I sought the shear strain between [0001] and [11-20] at which the mean nearest-neighbour distance of GaN (wurtzite) reaches 1.9419 Å within 0.0004 Å, using Tersoff calculations in LAMMPS 22 Jul 2025. Calculations can be carried out only at the following settings: 0, +1.8, +3.6 and +5.4 %.

The first run, at +5.4 %, gave 1.9396 Å. My first run, at an end of the range of settings, fell short of the target. With every remaining setting on one side of it, I continued with +3.6 % and obtained 1.9421 Å. This is close enough to 1.9419 Å to fall within the tolerance, so no further runs were needed. Interpolating between the runs, exactly 1.9419 Å would be reached at about +3.74 %.